Search among crystals that contain aluminium for a target minimum direct gap

The question was which of 13 crystals that contain aluminium came to a minimum direct gap of 1.966 eV, within 0.200 eV. Candidates were calculated one after the other with MS2 in VASP. The calculations started from structures already relaxed with PBE.

Known beforehand, the mean atomic mass of each candidate is listed below.

```
candidate           mean atomic mass (u)
Sc2AlBiO6 (R3)                     42.19
AlGa3In2N6 (Cm)                    45.82
YAlSi2O7 (C2)                      25.82
LuYAl2O6 (R32)                     41.38
AlN (wurtzite)                     20.49
AlIn3O6 (R3)                       46.74
ZnAlInO4 (Imma)                    38.74
Al5As4P (R3m)                      46.56
Al3InSb4 (R3m)                     85.35
Ba2TaAlO6 (P4/mmm)                 57.86
AlInO3 (I4/mcm)                    37.96
AlGaIn2S6 (P-6m2)                  51.87
AlInCdO4 (Imma)                    45.46
```

For crystals that contain aluminium, earlier results showed mean atomic mass and minimum direct gap moving in opposite directions: where the mean atomic mass was higher, the minimum direct gap was mostly smaller. The candidates were chosen accordingly.

The search began with Al3InSb4. Result: 1.044 eV. Since the value was too low, the next candidate needed a lower mean atomic mass. AlGaIn2S6, at 51.87 u, was run and gave 0.613 eV. AlGaIn2S6 went the wrong way, against the rule of thumb. The mean atomic mass evidently did not decide the result alone. Continued. Result too low. Moved to a lower mean atomic mass with ZnAlInO4 (38.74 u): 2.142 eV. That matched the target of 1.966 eV within the tolerance, and the search among crystals stopped here.